We searched for the thickness of a film with (110) faces that gave FeCo (CsCl type) a density of states near the Fermi level of 0.63 states/eV per atom, within 0.01 states/eV per atom. The calculations used PBEsol in Quantum ESPRESSO. Runs were possible only at 6, 8, 9.9 and 11.9 Å.

A first run at 6 Å came out at 0.79 states/eV per atom. The first run had used the setting at one end of the range. Its result was too high. Only settings on one side were left. The next was 8 Å. It gave 0.67 states/eV per atom. The direction was right and the step too short. So we tried 9.9 Å, further on. The value was 0.66 states/eV per atom. That moved toward the target, but too little. We went further, to 11.9 Å. It gave 0.63 states/eV per atom. The target was 0.63 states/eV per atom, and this result fell within the tolerance. The search ended.